### Finding a wanted volume per atom among crystals that contain dysprosium

This section looks for a volume per atom of 12.7 Å³ among 13 crystals that contain dysprosium, with a tolerance of 0.5 Å³. Calculations use PBE+U in VASP and are done one by one. The mean atomic mass of each candidate is already known. It is listed below.

```
candidate     structure  mean atomic mass (u)
Dy2MnSbO7          Imma                    56
DyYMn2O6             P3                    46
Gd2Dy2B5           Pbam                    77
EuDyCoGe2          C2/m                   104
EuDyNi2Pb      P4_2/mnm                   128
DyFeO3             Pnma                    53
BaDyFe4O7          P2_1                    49
Eu4Dy7In9Ni4       Cmmm                   126
DyZn3Cr4O12        Im-3                    38
EuDy2O4            Pnma                    77
GdDyBe2            Pbcm                    84
DyFe3B4O12          R32                    28
Gd2DyGa9Au2        C2/m                   107
```

For crystals that contain dysprosium, a higher mean atomic mass mostly goes with a larger volume per atom. The choice of candidate follows this.

A first calculation on DyFeO3 gives 11.5 Å³.

This is too low. A crystal with a higher mean atomic mass is next: Gd2Dy2B5, with 77 u. It gives 18.7 Å³.

The linear estimate for the mean atomic mass is about 57 u. Dy2MnSbO7 comes closest among the remaining candidates, at 56 u. Result: 12.5 Å³.

This crystal matches the target. No further candidates are needed.